### Selecting a crystal from films with (11-20) faces that contain fluorine by its electron affinity

Using r2SCAN in VASP 6.6.1, I calculate the electron affinity of 8 films with (11-20) faces that contain fluorine one at a time until one reaches 2.49 eV within 0.08 eV. The mean nearest-neighbour distance of each candidate is known from earlier calculations and is listed below.

| candidate | crystal structure | film | mean nearest-neighbour distance (Å) |
|---|---|---|---|
| LaSeF(11-20) | P6_3/mmc | 6.3 Å | 2.5085 |
| CsSbF6(11-20) | R-3 | 11.3 Å | 2.0451 |
| LuF3(11-20) | P-3m1 | 3.9 Å | 2.1429 |
| RbAsF6(11-20) | R-3 | 11.4 Å | 1.8921 |
| PbClF(11-20) | P6_3/mmc | 8.5 Å | 2.5003 |
| CsAsF6(11-20) | R-3 | 11.1 Å | 1.9144 |
| NaBiF4(11-20) | R-3m | 8.0 Å | 2.2351 |
| KAsF6(11-20) | R-3 | 11.1 Å | 1.8760 |

Earlier results for films with (11-20) faces that contain fluorine show that those with a larger mean nearest-neighbour distance mostly have a smaller value of electron affinity. I use this to choose the next candidate.

My first run is for PbClF(11-20), and the result is 2.61 eV.

The result is above the target. Next is LaSeF(11-20), with a larger mean nearest-neighbour distance of 2.5085 Å, which gives 2.55 eV.

This crystal meets the target, and I end the search.